## Searching among crystals of three elements for a wanted volume per atom

Among 12 crystals of three elements, one with a volume per atom of 13.07 Å³ is wanted. Results within 0.70 Å³ count as a match. The volume per atom comes from B3LYP calculations in the unnamed code, done for one candidate after another.

The following table gives the mean atomic mass of each candidate, which is already known.

| candidate | mean atomic mass (u) |
|---|---|
| AlAgS2 (P3m1) | 49.74 |
| ScAgO2 (R-3m) | 46.21 |
| ScAuO2 (R-3m) | 68.48 |
| LiScO2 (R-3m) | 20.97 |
| AlAuTe2 (I-42d) | 119.79 |
| InAuTe2 (I-42d) | 141.75 |
| AgGaS2 (P3m1) | 60.43 |
| CuScO2 (R-3m) | 35.12 |
| ScAgS2 (P3m1) | 54.24 |
| LiAlS2 (I-42d) | 24.51 |
| LuSiO (R-3m) | 73.02 |
| LiGaS2 (I-42d) | 35.20 |

Earlier results for crystals of three elements show a trend. Those with a higher mean atomic mass mostly have a larger volume per atom. We use this to guide the choice.

The search begins with AgGaS2. Its volume per atom is 20.09 Å³.

The last result is above the target. So I looked for a lower mean atomic mass. LiAlS2 has a mean atomic mass of 24.51 u and gives 20.29 Å³.

The rule of thumb did not work for LiAlS2. Its result moved away from the target. Clearly, the mean atomic mass is not the only factor. The search goes on. Since the value is too high, the search moves to a lower mean atomic mass. The next candidate is LiScO2, with 20.97 u. It gives 12.63 Å³.

This crystal meets the target. No further candidates need to be checked.